The question addressed was which of 16 crystals of space group Cm attains a minimum direct gap of 0.91 eV, within 0.20 eV. The minimum direct gap was calculated successively for single candidates, using LDA with VASP 6.6.1. The table below gives the mean nearest-neighbour distance of each candidate, as obtained in earlier calculations.

```
candidate     mean nearest-neighbour distance (Å)
Mg2ZnSeS2                                  2.3682
Zn5CdO6                                    1.9596
Sc2HfGeO7                                  1.8646
Cd6TeSe2S3                                 2.5413
ZnCd3Se4                                   2.5128
ScInN2                                     2.0957
ZnSn2SeS2                                  2.4284
GaIn4P5                                    2.4509
ScGaN2                                     1.9671
AlGa6InAs6P2                               2.4016
AlB5N6                                     1.5672
ScAlN2                                     1.9799
Mg6Te3SeS2                                 2.5346
Sc2SiGeO7                                  1.7429
La2YScO6                                   2.1827
AlIn3As4                                   2.5271
```

For crystals of space group Cm, it was found earlier that the minimum direct gap is mostly smaller where the mean nearest-neighbour distance is larger. This trend is used in selecting candidates.

La2YScO6 was calculated first, yielding a minimum direct gap of 3.46 eV. Since the last result was too high, a candidate with a larger mean nearest-neighbour distance was taken. For Cd6TeSe2S3 (2.5413 Å), 0.23 eV was obtained. A linear estimate from the last two results placed the target at a mean nearest-neighbour distance of about 2.4658 Å. The nearest candidate left was GaIn4P5 (2.4509 Å), which gave 0.73 eV. The target of 0.91 eV is thus met within the tolerance, and the search is concluded after three runs.